This entry seeks a crystal with a substitution energy of 1.011 eV, within 0.090 eV, among 13 iodine-doped crystals. Each candidate is calculated in turn with PBEsol, using VASP 6.6.1.

The table below lists the distance to the site's neighbours for each candidate, taken from earlier calculations.

```json
[
  {"candidate": "Cd3TeSeS", "crystal structure": "P3m1", "defect": "I-doped, cell of 24 atoms", "mean distance to neighbours (Å)": 2.99},
  {"candidate": "ZnS", "crystal structure": "zinc blende", "defect": "I-doped, cell of 32 atoms", "mean distance to neighbours (Å)": 2.77},
  {"candidate": "PdTeSe", "crystal structure": "P3m1", "defect": "I-doped, cell of 27 atoms", "mean distance to neighbours (Å)": 2.69},
  {"candidate": "MgSe2", "crystal structure": "Pa-3", "defect": "I-doped, cell of 24 atoms", "mean distance to neighbours (Å)": 2.85},
  {"candidate": "NaAgBr2", "crystal structure": "R-3m", "defect": "I-doped, cell of 28 atoms", "mean distance to neighbours (Å)": 3.01},
  {"candidate": "GeSb2Te4", "crystal structure": "R-3m", "defect": "I-doped, cell of 28 atoms", "mean distance to neighbours (Å)": 3.25},
  {"candidate": "ZnCdSeS", "crystal structure": "P3m1", "defect": "I-doped, cell of 36 atoms", "mean distance to neighbours (Å)": 2.90},
  {"candidate": "Be3CdSe3S", "crystal structure": "R3m", "defect": "I-doped, cell of 32 atoms", "mean distance to neighbours (Å)": 2.65},
  {"candidate": "Ca6As2Br3Cl3", "crystal structure": "P-4m2", "defect": "I-doped, cell of 28 atoms", "mean distance to neighbours (Å)": 3.05},
  {"candidate": "ZrNCl", "crystal structure": "–", "defect": "I-doped, sheet, cell of 24 atoms", "mean distance to neighbours (Å)": 3.24},
  {"candidate": "MgCo2S4", "crystal structure": "spinel", "defect": "I-doped, cell of 28 atoms", "mean distance to neighbours (Å)": 2.72},
  {"candidate": "Zn2SeS", "crystal structure": "P3m1", "defect": "I-doped, cell of 32 atoms", "mean distance to neighbours (Å)": 2.77},
  {"candidate": "KCu4S3", "crystal structure": "P4/mmm", "defect": "I-doped, cell of 32 atoms", "mean distance to neighbours (Å)": 2.83}
]
```

The choice is guided by earlier results for iodine-doped crystals, in which a larger distance to the site's neighbours is mostly accompanied by a lower substitution energy. Starting with I-doped ZnS, one obtains 2.470 eV. With the result above the target, I-doped Ca6As2Br3Cl3 follows, having a distance to the site's neighbours of 3.05 Å, which is larger. Its result is 1.038 eV. That result is within the tolerance, and this crystal is therefore the one sought.